The aim is to find the biaxial strain in the (001) plane at which the strain normal to the plane of GeO2 (Cc) reaches 0.473 %, within 0.070 %. This is determined by calculations with PET-OMAD-S in UPET 0.3.1. Runs can be performed at -1.5, -0.75, +0.75 and +1.5 %, and at no other setting.

The search starts at +1.5 %, with a result of -0.548 %. It is known that a crystal that is stretched in a plane usually gets thinner across it. As the value was too low, the search moved to +0.75 %, and the result was -0.281 %. A straight line through the last two runs reaches the target at about -1.37 %. The nearest available setting is -1.5 %, which gives 0.657 %. A linear estimate based on the last two runs points to about -1.06 %, and the nearest available setting, -0.75 %, yields 0.329 %. The target of 0.473 % falls between the results for -1.5 % and -0.75 %, which are neighbouring settings. Both results miss it by more than the tolerance. The nearest is -0.75 %, which gives 0.329 %. On a straight line between the two, the target corresponds to roughly -1.08 %.